Strain along [001] under uniaxial stress required for a given volume per atom of Zr3MoC4 (C2/m)

The objective is a volume per atom of 12.242 Å³ for Zr3MoC4 (C2/m), to within 0.020 Å³, by adjusting the strain along [001] under uniaxial stress. Each run is a PBEsol calculation in VASP. Only the following settings can be evaluated: 0, +1.5, +3 and +4.5 %.

At +3 %, the initial run gives 12.151 Å³.
The value so far is too low. Since stretching a crystal usually gives it more volume, the next run uses +4.5 %, which gives 12.254 Å³.
The result is close enough to the target, and the search stops after two runs.
Interpolated between the runs, the setting for exactly 12.242 Å³ is about +4.33 %.